**Crystals that contain niobium: selection of a crystal with a given formation energy**

For 11 crystals that contain niobium, the task is to find one whose formation energy equals -1.215 eV/atom within 0.090 eV/atom, by calculating the formation energy of single candidates in Quantum ESPRESSO 7.5 with PBEsol. For each candidate, the mean nearest-neighbour distance has been obtained in earlier calculations. These values are listed here.

\begin{tabular}{lrr}
\hline
candidate & structure & mean nearest-neighbour distance (Å) \\
\hline
Ba2NbRuO6 & Fm-3m & 2.17 \\
NbSi2 & P6\_422 & 2.57 \\
Nb4MoCN4 & P3m1 & 2.19 \\
TaNbRuW & F-43m & 2.74 \\
Nb3VN4 & R-3m & 2.14 \\
TaNb3Bi2As2 & Cm & 2.66 \\
NbV2N3 & P-3m1 & 2.07 \\
ScNbPb2O6 & Pmm2 & 2.04 \\
Nb2MoO6 & P4\_2/mnm & 2.01 \\
TaNbC2 & P-6 & 2.15 \\
Nb2CS & P6\_3/mmc & 2.29 \\
\hline
\end{tabular}

Earlier results for crystals that contain niobium show that those with a larger mean nearest-neighbour distance mostly have a higher formation energy. This is used to guide the choice of candidates.

The search begins with Nb4MoCN4, giving -1.012 eV/atom.

Since the value was above the target, Nb3VN4 was tried next, with a smaller mean nearest-neighbour distance of 2.14 Å. The result was -1.181 eV/atom.

A suitable crystal has been found in Nb3VN4, with -1.181 eV/atom, after two runs in total.